**Finding the biaxial strain in the (0001) plane at which AlGaIn2Sb4 (P3m1) attains a chosen maximum zone-centre phonon frequency without LO shift**

The aim here is to find at which biaxial strain in the (0001) plane the maximum zone-centre phonon frequency without LO shift of AlGaIn2Sb4 (P3m1) comes to 320 cm⁻¹, within 1 cm⁻¹. I answer this with PET-MAD-S 1.6 calculations in UPET 0.3.1. Calculations can be carried out only at the following settings: -2.4, -1.2, 0, +1.2 and +2.4 %.

I began at 0 % and obtained 314 cm⁻¹.

The result is too low, but one point cannot show the direction of change, so I added a run at -2.4 %. This gave 320 cm⁻¹.

This is close enough to 320 cm⁻¹ to fall within the tolerance, so no further runs were needed.